The task: find the share of Zn replaced by Be that gives ZnTe (zinc blende) a bulk modulus of 58.2 GPa, within 0.5 GPa. We use PBEsol in VASP 6.6.1. The available runs use 0, 25, 50, 75 and 100 %, and nothing lies in between.

A first run at 50 % returns 55.1 GPa.

This is too low, and a single run does not show which way to go. A second run at 75 % gives 57.9 GPa. This meets the target of 58.2 GPa within the tolerance, after two runs in total.